Using Quantum ESPRESSO 7.5 with PBEsol, 8 crystals that contain zirconium are screened one at a time for a maximum zone-centre phonon frequency without LO shift of 458 cm⁻¹, within 10 cm⁻¹.

Known values of mean atomic mass for all candidates are given in the following table.

| candidate | structure | mean atomic mass (u) |
|---|---|---|
| ZrRu3C | Pm-3m | 81 |
| ZrAlAu | half-Heusler | 105 |
| ZrHfTi2N4 | P4mm | 53 |
| BaSrZrTiO6 | Pmm2 | 46 |
| ZrHf2TiO8 | Cmmm | 52 |
| ZrSi5N8 | I-4 | 25 |
| ZrO2 | P4_2/mnm | 41 |
| Zr2HfSiO8 | C2/m | 43 |

As earlier results for crystals that contain zirconium show, a higher mean atomic mass usually means a lower maximum zone-centre phonon frequency without LO shift. Candidates are chosen with this in mind.

Starting with ZrSi5N8 gives a maximum zone-centre phonon frequency without LO shift of 963 cm⁻¹.

Next, ZrRu3C, picked for its higher mean atomic mass of 81 u because the last value was too high. It returns 546 cm⁻¹.

That is too high, so a crystal with a higher mean atomic mass is next: ZrAlAu, with a mean atomic mass of 105 u. It gives 258 cm⁻¹.

After three runs, the search ends without a candidate. The guiding rule and the data collected place the required mean atomic mass between 81 u and 105 u, and no remaining untried candidate lies there. Closest result: ZrRu3C, with 546 cm⁻¹.